At which strain along [1-100] under uniaxial stress does the band gap of AlB5N6 (P-62m) come to 5.21 eV, within 0.01 eV? We answer this with HSE06@PBE calculations in GPAW. The structures used here had been relaxed with PBE+D3(BJ). At present, runs can be done only at -4.5, -3, -1.5 and 0 %.

The first result, at −3 %, is 5.10 eV. Too low. One point gives no direction, so the second run is at −4.5 %, giving 5.03 eV.

A linear estimate from the last two runs puts the target near −0.6 %. We run at 0 %, the closest available setting, and get 5.21 eV. The result meets the target of 5.21 eV within tolerance, and the search is complete.